Searching crystals that contain sodium for a wanted elastic constant C12

Let's search 11 crystals that contain sodium for one whose elastic constant C12 comes to 16.1 GPa, within 2.0 GPa, calculating one candidate at a time with r2SCAN in GPAW. The table below lists the volume per atom of each candidate, known from earlier calculations.

```
candidate	structure	volume per atom (Å³)
NaAuSe	P6_3/mmc	23.003
NaPb3	Cu3Au type	29.170
NaLi2As	Heusler	16.485
Na2Se	Pn-3m	40.728
NaBr	rock salt	26.380
CsNaHI	P4mm	37.241
Cs2NaYCl6	Fm-3m	30.919
NaTiAs	P4/nmm	20.980
NaCuAs	P6_3/mmc	20.287
Na2CdSiS4	I-42m	24.251
Rb2NaYCl6	Fm-3m	29.933
```

Because earlier results for crystals that contain sodium show a larger volume per atom mostly paired with a lower elastic constant C12, the volume per atom guides which candidate to try.

We start with NaAuSe, whose elastic constant C12 comes out as 98.7 GPa. The result exceeds the target, and the search turns to a larger volume per atom. The choice is Na2Se, at 40.728 Å³, which yields 15.3 GPa. Here we have it: this crystal is the one we wanted.